Problem: for ZrSiC2 (P3m1), which strain along [11-20] under uniaxial stress brings the band gap to 0.98 eV within 0.01 eV? Each trial is a PW91 calculation in GPAW. The structures had been relaxed beforehand with a different method, r2SCAN. Only the settings -1.2, 0, +1.2 and +2.4 % can be used for runs.

We begin at 0 % and obtain 0.90 eV.
This is too low, and one run cannot show which way to go, so a second run is made at +1.2 %. It gives 0.98 eV.
This is within the tolerance, and the search stops here, after two runs.